The task was to set the biaxial strain in the (0001) plane so that SiGe (wurtzite) had a volume per atom of 21.9 Å³, within 0.1 Å³. Calculations with LDA in CP2K 2026.2 answered it. Runs were possible only at 0, +1.2, +2.4 and +3.6 %.

We started at 0 %. The result was 20.6 Å³. So far the result was too low. It is known that stretching a crystal usually gives it more volume. That pointed to +2.4 % as the next setting. The run gave 21.4 Å³. A straight line through the last two runs reached the target at about +3.9 %. The nearest available setting was +3.6 %. It gave 21.9 Å³. This lay within the tolerance of the target, so we stopped.